Searching tin-doped crystals that contain phosphorus for a chosen change in volume per atom

The task is to find which of 10 tin-doped crystals that contain phosphorus comes to a change in volume per atom of 1.44 %, allowing 0.08 %. The candidates are calculated with SevenNet-0 in SevenNet, one at a time. For each candidate, the distance to the site's neighbours has been calculated before, and the values are given in the table below.

```
candidate   crystal structure                      defect  mean distance to neighbours (Å)
In2SbP                   P3m1  Sn-doped, cell of 36 atoms                             2.78
AlGa3P4                  Pmm2  Sn-doped, cell of 32 atoms                             2.55
Al2GaP3                  P3m1  Sn-doped, cell of 24 atoms                             2.54
AlGa2P3                  P3m1  Sn-doped, cell of 24 atoms                             2.54
BPO4                      I-4  Sn-doped, cell of 30 atoms                             1.95
Ga2AsP                    R3m  Sn-doped, cell of 32 atoms                             2.57
AlIn5As2P4                 Cm  Sn-doped, cell of 36 atoms                             2.61
NbP                    I4_1md  Sn-doped, cell of 36 atoms                             2.74
AlIn2SbP2                Imm2  Sn-doped, cell of 30 atoms                             2.73
AlP                  wurtzite  Sn-doped, cell of 36 atoms                             2.55
```

Among tin-doped crystals that contain phosphorus, the change in volume per atom has mostly been found to decrease as the distance to the site's neighbours becomes larger in earlier results, so this helped decide which candidate to try next.

Sn-doped AlIn2SbP2 is calculated first, with a result of -0.06 %. Since the result is below the target, a crystal with a smaller distance to the site's neighbours is chosen next. This is Sn-doped Ga2AsP, whose distance to the site's neighbours is 2.57 Å, and it gives 0.91 %. The value is too low. The next choice is therefore Sn-doped Al2GaP3, which has a smaller distance to the site's neighbours of 2.54 Å, and its result is 1.91 %. This is too high, so the next candidate has a larger distance to the site's neighbours: Sn-doped AlGa3P4, with 2.55 Å. It gives 1.40 %. With this value inside the tolerance, this crystal is the one that was looked for.